**Selecting among point defects in crystals that contain boron by their change in volume per atom**

The question addressed here is which of 12 point defects in crystals that contain boron reaches a change in volume per atom of 1.24 %, allowing a deviation of 0.20 %. Candidates were calculated singly with PBEsol in the unnamed code.

The following table lists the distance to the site's neighbours of each candidate, taken from earlier calculations.

```
candidate  crystal structure                      defect  mean distance to neighbours (Å)
Mo3B2                 P4/mbm  Nb-doped, cell of 30 atoms                             2.63
Ga5InBAs7                R3m  Cd-doped, cell of 56 atoms                             2.56
FeCo3B4                   Pm  Ga-doped, cell of 32 atoms                             2.24
TiB2                  P6/mmm                    12.5% Nb                             2.39
MoB2                    R-3m   V-doped, cell of 24 atoms                             2.29
BaB6                   Pm-3m  La-doped, cell of 56 atoms                             3.09
YB6                    Pm-3m  Sc-doped, cell of 28 atoms                             3.05
ScB2                  P6/mmm   P-doped, cell of 24 atoms                             1.93
TaB2                  P6/mmm   V-doped, cell of 24 atoms                             2.38
RuB2                    Pmmn  Al-doped, cell of 24 atoms                             2.12
B                       R-3m  Ge-doped, cell of 48 atoms                             2.01
AlB2                  P6/mmm  Sn-doped, cell of 24 atoms                             2.52
```

In earlier results for point defects in crystals that contain boron, crystals with a larger distance to the site's neighbours have mostly shown a smaller change in volume per atom. This observation is used to choose among the candidates.

1. For Al-doped RuB2, the first candidate, the calculated change in volume per atom is 4.68 %.
2. As the result exceeds the target, the search moves to a larger distance to the site's neighbours. The next candidate, Cd-doped Ga5InBAs7 (2.56 Å), yields -0.36 %.
3. Linear estimate from the last two points: target at a distance to the site's neighbours of about 2.42 Å. Closest remaining candidate: TiB2 with 12.5% Nb, at 2.39 Å. Result: 1.11 %.

Since the value is within the tolerance, this crystal is identified as the one sought, and no further candidates need to be examined.